Goal: a film height of 3.050 Å (within 0.005 Å) for MoS2 (single layer), to be reached by adjusting the biaxial strain in its plane. All runs used LDA in VASP 6.6.1. Runs were possible only at 0, +1.5, +3 and +4.5 %.

The first run, at 0 %, gave 3.111 Å. The first run had used a setting at one end of the range, and its result was too high. Only settings on one side were left, so +3 % came next. It gave 3.047 Å. The search ended here, since the result was inside the tolerance. Total: two runs.